### Progress on a search of crystals that contain copper by maximum zone-centre phonon frequency without LO shift

The question is which of 14 crystals that contain copper has a maximum zone-centre phonon frequency without LO shift of 424.05 cm⁻¹, within 10.00 cm⁻¹. We calculate the maximum zone-centre phonon frequency without LO shift with SevenNet-0 in SevenNet, one candidate at a time. Below is the mean atomic mass of each candidate, which is available before any of the new calculations.

| candidate | structure | mean atomic mass (u) |
|---|---|---|
| Cu2AgRu | P3m1 | 84 |
| CuAg2Sn | Pmn2_1 | 99 |
| Ga3CoCu | P3m1 | 66 |
| Cu3Ir | R-3m | 96 |
| AlNiCuAg | F-43m | 64 |
| Cu2SeS | P3m1 | 60 |
| NiCu2Te3 | P-6m2 | 95 |
| CuAgPdSn | Pm | 99 |
| BaLa2Cu2O6 | I4/mmm | 58 |
| CuPd | CsCl type | 85 |
| Nb4Co7Cu | P2/m | 71 |
| YTi2CuO6 | Pmn2_1 | 34 |
| TiNbCu2 | P-6m2 | 67 |
| Sc2CuS4 | I4/mmm | 40 |

Among crystals that contain copper, a higher mean atomic mass has mostly gone together with a lower maximum zone-centre phonon frequency without LO shift in earlier results. That trend helps decide which candidate to try next.

For the first candidate, YTi2CuO6, the result is 687.82 cm⁻¹. Too high. We therefore moved to a higher mean atomic mass and took Nb4Co7Cu, with 71 u. It yields 312.09 cm⁻¹. A straight line through the last two results puts the target at a mean atomic mass of about 60 u. Of the remaining candidates, Cu2SeS (60 u) comes nearest, and it gives 426.91 cm⁻¹. With this value inside the tolerance, the search is complete and this crystal is the answer.